# Searching among crystals of space group I-4m2 for a chosen band gap

The task is to find, among 11 crystals of space group I-4m2, one whose band gap equals 1.63 eV to within 0.09 eV. Candidates are calculated one after another with LDA, using SIESTA. The atomic positions and cell shapes come from a prior relaxation at the PBE level. The table below gives the known mean atomic mass of every candidate.

| candidate | mean atomic mass (u) |
|---|---|
| ZnHg2Te2Se | 133 |
| ZrSi2GeO8 | 29 |
| SnPb | 163 |
| HfTiGe2O8 | 42 |
| Si6SnC7 | 27 |
| HfNbGe2O8 | 45 |
| GePb | 140 |
| ZrTiSi2O8 | 27 |
| HfGe2SnO8 | 48 |
| SiPb | 118 |
| Zn4CdS5 | 53 |

Previous results for crystals of space group I-4m2 reveal that the mean atomic mass and the band gap tend to move in opposite directions, those with a higher mean atomic mass mostly having a smaller band gap. This helps to narrow the search.

Beginning with GePb, the band gap is found to be 0.00 eV. Too low, then. Moving to a lower mean atomic mass leads to Zn4CdS5 (53 u), for which the calculation returns 1.68 eV. This crystal is therefore the one sought, and the search ends here.